Search over biaxial strain in the (001) plane for a target elastic constant C13 of B2SbAs (P-4m2)

This search looked for the biaxial strain in the (001) plane that brought the elastic constant C13 of B2SbAs (P-4m2) to 58.76 GPa, within 0.50 GPa, using PBEsol calculations in Quantum ESPRESSO. Runs were possible only at 0, +1.2, +2.4 and +3.6 %.

The first run, at 0 %, gave 66.17 GPa.
Because the first run had already used an extreme setting and its value was too high, the search could only move in one direction. The next run used +2.4 %, which gave 58.76 GPa.
The result matched the target of 58.76 GPa within the tolerance, and no further runs were made.